## Locating a crystal with a chosen bulk modulus among crystals with the zinc-blende structure

The question here is which of 12 crystals with the zinc-blende structure has a bulk modulus of 118.50 GPa to within 7.00 GPa. We calculate the bulk modulus candidate by candidate with PBE, using GPAW. Earlier calculations give the volume per atom for every candidate, as summarised in the following table.

```
candidate,volume per atom (Å³)
MgO,12.28
RbF,31.07
YTe,40.22
SiSn,27.87
TiC,13.22
TaC,14.12
MgSe,26.88
CuTe,25.62
YN,18.27
WC,12.95
CuS,17.91
ZnTe,29.32
```

We are guided by earlier results for crystals with the zinc-blende structure, in which a larger volume per atom mostly came with a lower bulk modulus. We begin with ZnTe, whose bulk modulus comes out at 44.03 GPa. The value lies below the target, so we move to YN, whose smaller volume per atom of 18.27 Å³ should help. It gives 112.94 GPa. This meets the target of 118.50 GPa within the tolerance, so the search ends with this crystal.